The question is at which thickness of a film with (110) faces the minimum direct gap of HgTe (zinc blende) reaches 0.37 eV, within 0.03 eV. Calculations with PBE in PySCF answer it. Structures were not relaxed in this step. They had been relaxed beforehand with PBEsol. The set of accessible settings is limited to 6.9, 9.2, 11.5 and 13.8 Å.

At 6.9 Å, the first run gives 0.92 eV.

The first run used a setting at one end of the range. Its result was too high. Only settings on one side now remain. The next run uses 11.5 Å. It gives 0.50 eV.

The target is still ahead in the same direction. The run at 13.8 Å gives 0.38 eV.

This matches the target of 0.37 eV closely enough. The search ends.

The table that follows records each run of the procedure above in its order of execution.

```
thickness (Å),minimum direct gap (eV)
6.9,0.92
11.5,0.50
13.8,0.38
```